Which of these 9 crystals that contain nitrogen has a density of 6.41 g/cm³, to within 0.10 g/cm³? We work through them one at a time with LAK in VASP 6.6.1. The candidates and their known mean atomic mass are listed in the table below.

```
candidate  structure  mean atomic mass (u)
ZnGeN2          P3m1                 41.51
GdN        rock salt                 85.63
ZrHfCN           R3m                 73.93
Ge3N4          Fd-3m                 39.13
Zr3AlN          Cmcm                 62.93
ScAl2N3         P3m1                 23.49
Ga4InN5        I-4m2                 46.37
HfTi4NbN6       P3m1                 45.58
Hf2Ti2VN5       R-3m                 57.37
```

To pick candidates we lean on earlier results for crystals that contain nitrogen: those with a higher mean atomic mass mostly have a higher density.

1. We begin with ZrHfCN and obtain 9.78 g/cm³.
2. Too high. The next candidate is HfTi4NbN6, with a lower mean atomic mass of 45.58 u, and it gives 7.28 g/cm³.
3. A straight line through the last two results puts the target at a mean atomic mass of about 35.71 u. Of the candidates left, Ge3N4 comes nearest (39.13 u), and it gives 6.36 g/cm³.

The result lies within the tolerance, so this crystal is the one we wanted.